**Screening crystals of space group C2/m by Debye temperature**

The search covers 11 crystals of space group C2/m. The goal is a Debye temperature within 20 K of 270 K, computed with PET-OMAD-S in UPET for one candidate after another.

Known mean nearest-neighbour distances from earlier calculations, one per candidate:

| candidate | mean nearest-neighbour distance (Å) |
|---|---|
| Nb8CN7 | 2.19 |
| NbMoSi4 | 2.63 |
| Ta5Sb2As2 | 2.68 |
| Ti3CN2 | 2.10 |
| TaV2MoC4 | 2.07 |
| Zr2Hf5C7 | 2.31 |
| Zr3CN2 | 2.28 |
| ZrNb7N8 | 2.17 |
| Hf3CN2 | 2.25 |
| TiNb2Al9 | 2.70 |
| SrCaMg4Sb4 | 2.93 |

The choice follows a trend from earlier results for crystals of space group C2/m: where the mean nearest-neighbour distance is larger, the Debye temperature is mostly lower.

For Hf3CN2, the first candidate, the calculated Debye temperature is 508 K. The last result is above the target, so Ta5Sb2As2 follows, whose mean nearest-neighbour distance of 2.68 Å is larger. It yields 292 K. A straight line through the two latest results reaches the target at a mean nearest-neighbour distance near 2.72 Å. TiNb2Al9 has the closest mean nearest-neighbour distance of the remaining crystals, 2.70 Å, and yields 597 K. Contrary to what its mean nearest-neighbour distance suggests, the value for TiNb2Al9 moved away from the target. Factors other than the mean nearest-neighbour distance matter, and the search goes on. To bring the value down, the next choice has a larger mean nearest-neighbour distance: SrCaMg4Sb4, with 2.93 Å, giving 269 K. That matches the target of 270 K, and the search among the crystals stops here.